The aim here is to find which of 8 films that contain cobalt has a net spin moment per atom of 1.13 μB within 0.07 μB, calculating the net spin moment per atom with PW91 in VASP 6.6.1 for one candidate at a time. The geometries were taken from an earlier relaxation with PBE.

The following table gathers the density of states near the Fermi level of the candidates, taken from earlier calculations.

| candidate | crystal structure | film | DOS within 0.2 eV of the Fermi level (states/eV per atom) |
|---|---|---|---|
| FeCo(010) | P2_1/m | 16.0 Å | 1.0 |
| Fe2Co5(100) | – | 8 Å, Fe at the surface | 1.3 |
| Co5Cu2(001) | – | 12 Å, Cu at the surface | 1.1 |
| TiMnCo2(110) | Heusler | 6.2 Å | 0.9 |
| ScTaCo2(110) | P4/mmm | 13.1 Å | 0.9 |
| Co5Ni2(001) | – | 12 Å, Ni at the surface | 1.3 |
| VCo2Si(110) | Heusler | 8.0 Å | 0.8 |
| FeCo5Ru(100) | – | 8 Å, Ru at the surface | 1.4 |

For films that contain cobalt, previous results indicate that the net spin moment per atom is mostly larger when the density of states near the Fermi level is higher, and the search made use of this. For Fe2Co5(100), the first candidate, the calculated net spin moment per atom is 1.99 μB. The value is too high, which points to a crystal with a lower density of states near the Fermi level, and FeCo(010), whose density of states near the Fermi level is 1.0 states/eV per atom, yields 2.19 μB. With FeCo(010), the value moves away from the target rather than toward it, so the density of states near the Fermi level cannot be the whole story. The search therefore continues. To bring the value down, the search moves to a lower density of states near the Fermi level and takes TiMnCo2(110) (0.9 states/eV per atom), which gives 1.08 μB. This is the crystal that was sought, and the search ends here.